A value of the share of I replaced by Br is sought for which CuI (zinc blende) has a mean nearest-neighbour distance of 2.4743 Å, within 0.0070 Å. The mean nearest-neighbour distance is calculated with PBEsol using Quantum ESPRESSO. Only the settings 0, 25, 50, 75 and 100 % can be used for runs.

A first calculation is made at 100 %, with the result 2.4193 Å. At the outermost setting used in the first run, the value came out too low, which leaves only the settings on one side. Of these, 75 % is taken next and gives 2.4492 Å.

The last two runs, joined by a straight line, put the target at roughly 54 %. The run is made at 50 %, the nearest available setting, and gives 2.4718 Å. The tolerance is met, and no further runs are needed. In all, three runs were made.